Finding the share of Ba replaced by Ca at which Ba2PdO3 (Immm) reaches a target density

Goal: find the share of Ba replaced by Ca that gives Ba2PdO3 (Immm) a density of 6.400 g/cm³, to within 0.090 g/cm³. Method: vdW-DF-cx in SIESTA. Runs are possible only at 0, 25, 50, 75 and 100 %.

The first run is at 50 %. It gives 5.976 g/cm³. The value is too low. We do not yet know the direction, so we try 0 %. This gives 6.859 g/cm³. The linear estimate from the last two runs is about 26 %. We take 25 %, the closest available setting. The result is 6.447 g/cm³. Close enough. The search stops after three runs.